At which thickness of a film with (110) faces does the minimum direct gap of GaAs (zinc blende) come to 1.021 eV, within 0.040 eV? We determine this with PBEsol in GPAW 26.7.0. The available settings are 4, 8, 12.1 and 16.1 Å, and no others.

A first calculation at 8 Å gives 1.258 eV. To find the direction from a value that is too high, we add a run at 16.1 Å, which yields 0.862 eV.

The target falls between the results for 8 Å and 16.1 Å. We calculate at 12.1 Å, which lies in that interval, and obtain 0.997 eV. This is close enough to the target of 1.021 eV, which ends the search after three runs.